## Finding a crystal with a given density among crystals of space group Pm-3m that contain fluorine

The question here is which of 9 crystals of space group Pm-3m that contain fluorine has a density of 6.7 g/cm³, within 0.3 g/cm³. The density is calculated with PBE in VASP, one candidate at a time.

Each candidate's mean atomic mass is known in advance and appears in the table below.

\begin{tabular}{lr}
\hline
candidate & mean atomic mass (u) \\
\hline
MgTeF6 & 33.2 \\
Na3SF & 24.0 \\
Li3OF & 11.2 \\
Na3OF & 20.8 \\
Hf2F3 & 82.8 \\
Ca3BF & 30.0 \\
K3OF & 30.5 \\
Lu3F2 & 112.6 \\
Lu3PbF & 150.2 \\
\hline
\end{tabular}

Earlier results for crystals of space group Pm-3m that contain fluorine show that those with a higher mean atomic mass mostly have a higher density. This guides the choice of the next candidate.

First we calculate Li3OF, which gives 1.9 g/cm³. Too low. Moving to a higher mean atomic mass, the search takes Hf2F3, at 82.8 u, which returns 8.4 g/cm³. The value is too high, which points to a lower mean atomic mass. The next choice, MgTeF6 at 33.2 u, yields 4.8 g/cm³. No candidate was found. Going by the results collected and the rule used to choose candidates, a crystal that meets the target would have a mean atomic mass between 33.2 u and 82.8 u. None of the candidates still untried falls there. The best result, 8.4 g/cm³, belongs to Hf2F3.